This workflow searches for the pressure that brings the lattice parameter a of Ga2TeSe (R3m) to 3.911 Å (tolerance 0.004 Å). Each run is a PBE+D3(BJ) calculation in VASP 6.6.1. Only the settings 0, 1, 2 and 3 GPa are available for runs in this workflow.

We start at 0 GPa, which gives 3.938 Å. At this point the result is too high. It is known that pressure usually shortens the lattice parameters, so the search moves to 1 GPa, obtaining 3.912 Å. This lies within the tolerance, so the search ends.